I looked for the biaxial strain in the (100) plane at which the mean nearest-neighbour distance of HfSnTe2Se2 (Pm) comes to 2.752 Å, within 0.002 Å, using r2SCAN+D3(BJ) in VASP. We can only run the calculations at -2.4, -1.2, 0, +1.2 and +2.4 %.

The first setting is 0 %. The result is 2.732 Å. The value so far is too low. Since stretching a crystal usually moves its atoms apart, the next run was +1.2 %, which gave 2.740 Å.

From a straight line through the last two points, the target falls at about +3.0 %. At +2.4 %, the nearest setting, the result is 2.753 Å. That is within the tolerance of the target, so the search ends here.